# Screening crystals of three elements for a given elastic constant C11

Here we search 13 crystals of three elements for an elastic constant C11 of 298.5 GPa, allowing 10.0 GPa. The calculations use r2SCAN in the unnamed plane-wave code and treat one candidate at a time.

The following table gives the volume per atom for each candidate, as obtained in earlier calculations.

\begin{tabular}{lrr}
\hline
candidate & structure & volume per atom (Å³) \\
\hline
Mo2GeC & P-6m2 & 12.92 \\
SrCu2S2 & I4/mmm & 17.80 \\
InAgSe2 & R-3m & 22.56 \\
TaSiC2 & P6\_3mc & 12.29 \\
TiSi2C3 & I-4m2 & 11.26 \\
GaIn3N4 & P3m1 & 14.53 \\
HgCdTe2 & R3m & 35.38 \\
ThAl8Ni4 & I4/mmm & 14.59 \\
Nb4CN3 & P4/mmm & 10.86 \\
Ti3Al2Mo3 & R32 & 15.69 \\
ZnAl2Te4 & P-42m & 30.80 \\
Y2Sc2Si3 & P-6m2 & 25.44 \\
Al2CoCu & Heusler & 12.05 \\
\hline
\end{tabular}

For crystals of three elements, earlier results suggest a simple trend: the volume per atom and the elastic constant C11 tend to move in opposite directions, so a larger volume per atom mostly means a lower elastic constant C11. We let this trend guide the search.

We start the search with Mo2GeC and obtain 401.2 GPa. We are above the target, and a crystal with a larger volume per atom comes next: SrCu2S2, at 17.80 Å³. Its result is 152.3 GPa. A linear estimate gives a volume per atom of about 14.93 Å³. Among the remaining candidates, ThAl8Ni4 comes closest at 14.59 Å³. It gives 295.4 GPa. With this, the target of 298.5 GPa is met, and the search among the crystals ends.